The runs below seek the biaxial strain in the (001) plane at which CoRhRu2 (Pmm2) has a maximum atomic spin moment of 1.197 μB, within 0.010 μB. All of them were carried out with PBEsol in VASP. Because runs are possible only at 0, +1, +2 and +3 %, any setting outside this list lies beyond what the data set can address.

Starting at +2 %, the value obtained is 1.229 μB. The value is above the target. Since one run alone does not tell in which direction to go, a second one follows at +3 %, giving 1.283 μB.

A straight line through the last two runs reaches the target at about +1.4 %. The nearest available setting is +1 %, and the run there gives 1.176 μB. No available setting gives a result within the tolerance of the target. The two neighbouring settings +1 % and +2 % bracket 1.197 μB, and the closer of them, +1 %, gives 1.176 μB. A straight line between their results would reach the target at about +1.4 %.